**Target mean nearest-neighbour distance: candidates from crystals of the Cu3Au type that contain palladium**

Which of these 9 crystals of the Cu3Au type that contain palladium comes to a mean nearest-neighbour distance of 2.836 Å within 0.010 Å? Candidates are taken one at a time, with MACE-MPA-0 calculations in MACE 0.3.16. The mean atomic mass of every candidate is already known and is listed below.

```
candidate  mean atomic mass (u)
Cd3Pd                    110.91
Ag3Pd                    107.51
PdPt3                    172.91
GaPd3                     97.25
AlPd3                     86.56
AuPd3                    129.06
Cu3Pd                     74.26
Co3Pd                     70.80
Au3Pd                    174.33
```

The choice is steered by earlier results for crystals of the Cu3Au type that contain palladium, in which mean atomic mass and mean nearest-neighbour distance mostly rise together, a higher mean atomic mass going with a larger mean nearest-neighbour distance. We begin with Co3Pd. Its mean nearest-neighbour distance is calculated as 2.581 Å. As the result is below the target, the next candidate should have a higher mean atomic mass. AuPd3, at 129.06 u, comes out at 2.832 Å. That is the one. Two runs in all.